## Target lattice parameter a of AlSb (wurtzite): scan over share of Sb replaced by As

The question was at which share of Sb replaced by As the lattice parameter a of AlSb (wurtzite) would come to 4.02 Å, with a tolerance of 0.02 Å. Calculations with PBEsol in Quantum ESPRESSO were used to answer it. Calculations were possible only at 0, 16.7, 66.7, 83.3 and 100 %, so the search was restricted to these settings.

We started at 66.7 %, which gave 4.11 Å.

This came out too high, but one run alone did not show the direction, so a second run followed at 0 %, giving 4.34 Å.

The last two runs, joined by a straight line, pointed to about 93 %. The next run was therefore made at 100 %, the nearest available setting, and gave 4.01 Å.

That result was close enough to 4.02 Å, so the search stopped after three runs.

Below, the runs are listed in the order they were made.

```
share replaced (%)  a (Å)
66.7                 4.11
0                    4.34
100                  4.01
```